**Biaxial strain in the (0001) plane as a control parameter for the minimum direct gap of Al2O3 (R-3c)**

For Al2O3 (R-3c), the biaxial strain in the (0001) plane required to bring the minimum direct gap to 5.74 eV, within 0.02 eV, was established by a series of PBEsol calculations with FLEUR. No runs are possible at settings other than -0.5, 0, +0.5 and +1 %.

The first calculation, performed at 0 %, yielded 6.03 eV. The value was too high. To establish the direction of the change, a further run was carried out at -0.5 %, which gave 6.16 eV. A linear estimate from the previous two runs suggests +1.12 %. Accordingly, +1 % was chosen as the nearest available setting, yielding 5.73 eV. The target of 5.74 eV is thus met within the tolerance, and the search was concluded after three runs.